### Screening crystals that contain aluminium for a target minimum direct gap

Goal: a minimum direct gap of 1.91 eV, within 0.20 eV, among 12 crystals that contain aluminium. Method G0W0@PBEsol, program VASP, one crystal per run. Geometry from a prior relaxation with r2SCAN.

Listed below: candidates and mean atomic mass (known beforehand).

```
candidate   structure  mean atomic mass (u)
AlGaSbAs          R3m                 73.35
AlGa2Ag3O6       C2/m                 48.84
Y3AlInN5           Cm                 47.86
AlInAs2          P3m1                 72.91
AlInP2           P3m1                 50.94
Al2O3            R-3c                 20.39
AlBP2          Pmn2_1                 24.93
AlGa2As2P          Pm                 57.87
InAlN2           P3m1                 42.45
AlB2N3         Cmc2_1                 15.10
ScAlO3           R-3c                 23.99
ZrAl2PbO6      P4/mmm                 44.84
```

Earlier results for crystals that contain aluminium show that a higher mean atomic mass mostly goes with a smaller minimum direct gap. This guides the choice of candidates here. First candidate: ScAlO3. Minimum direct gap: 6.42 eV. Above target. The next candidate, AlGa2As2P, has a higher mean atomic mass of 57.87 u and returns 1.81 eV. This crystal fits. No further candidates checked.